At which biaxial strain in the (111) plane does the strain normal to the plane of HgSe (zinc blende) reach 2.0 %, within 0.2 %? We answer this with calculations using Stillinger-Weber in LAMMPS 22 Jul 2025. The available settings are -2.4, -1.2, +1.2 and +2.4 %. Values between them cannot be run.

We start at +2.4 %. The result is -2.1 %. The next run uses +1.2 % and gives -1.1 %. This choice follows from two facts: the value so far is too low, and a crystal that is stretched in a plane usually gets thinner across it. A linear estimate from the last two runs puts the target near -2.5 %. We use the closest available setting, -2.4 %. It gives 2.1 %. The value is close enough to the target of 2.0 %, so no further run is needed.